Adjustment of strain along [110] under uniaxial stress to reach the required transverse strain of CaO (rock salt)

Calculations with PBEsol in the unnamed plane-wave code were run to find the strain along [110] under uniaxial stress that brought the transverse strain of CaO (rock salt) to 0.34 % within 0.04 %. Runs were restricted to -1.6, -0.8, +0.8 and +1.6 %.

The first run, at +0.8 %, gave -0.18 %.
Because a crystal that is stretched in one direction usually shrinks across it, and because the value so far was too low, the search continued with -0.8 %. This run gave 0.18 %.
The last two runs, joined by a straight line, indicated about -1.51 %. At -1.6 %, the closest available, the result was 0.36 %.
The tolerance was met, and the search ended here.